**Locating the biaxial strain in the (100) plane at which Al2NiCu (P4/mmm) attains a target mean nearest-neighbour distance**

We determine the biaxial strain in the (100) plane at which the mean nearest-neighbour distance of Al2NiCu (P4/mmm) reaches 2.4936 Å within 0.0003 Å, using PBEsol calculations in the unnamed plane-wave code. Calculations are available only at the following settings: -1, -0.5, 0, +0.5 and +1 %.

The first run, at 0 %, gives 2.4966 Å. It is known that stretching a crystal usually moves its atoms apart. As the value so far is too high, the search moves to -0.5 %, which gives 2.4943 Å. The step went the right way but fell short. A run further on, at -1 %, yields 2.4936 Å. With this result inside the tolerance, the search concludes after three runs.